You want to know what biaxial strain in the (0001) plane brings the mean nearest-neighbour distance of Al2O3 (R-3c) to 1.8236 Å, give or take 0.0010 Å. I find out with rigid-ion Morse in LAMMPS. I can run the calculations at -0.75, 0, +0.75 and +1.5 % and at no other settings.

My first run is at 0 %. It gives 1.8164 Å.

The value so far is too low. Since stretching a crystal usually moves its atoms apart, I move to +0.75 %, which gives 1.8232 Å. It falls within the tolerance, which ends the search after two runs.